**Search over share of N replaced by C for a set lattice parameter a of ZrN (rock salt)**

The lattice parameter a of ZrN (rock salt) should come to 4.655 Å (tolerance 0.006 Å). The share of N replaced by C is varied, and each setting is calculated with PBE in VASP 6.6.1. Calculations are limited to 0, 12.5, 50, 87.5 and 100 %.

Starting at 100 %, the calculation gives 4.711 Å.

Too high on the first run, which already used an extreme setting. The remaining choices all lie on one side. Trying 50 %: 4.653 Å.

That meets the target: 50 %, with 4.653 Å, after two runs.

By interpolation, the 4.655 Å mark falls near 51.7 %.